In search of the right biaxial strain in the (001) plane: the strain normal to the plane of LaY3N4 (Cmmm)

At which biaxial strain in the (001) plane does the strain normal to the plane of LaY3N4 (Cmmm) reach -0.81 %, within 0.10 %? Calculations with PBEsol in Quantum ESPRESSO 7.5 are used to answer this question. Calculations are available only at the following settings: -2, -1, +1 and +2 %.

A first calculation at -1 % yields 0.61 %. It is well established that a crystal that is stretched in a plane usually gets thinner across it. As the current result was too high, the setting +1 % was the sensible next choice, and it returned -0.57 %. Since the value is approaching the target but has not reached it, the following run is at +2 %. It returns -1.09 %. The search ended without a match. The target of -0.81 % falls between the results for the adjacent settings +1 % and +2 %, but both miss it by more than the tolerance allows. The nearest result came from +1 %, with -0.57 %. Interpolating linearly between the two suggests the target would be reached at about +1.5 %.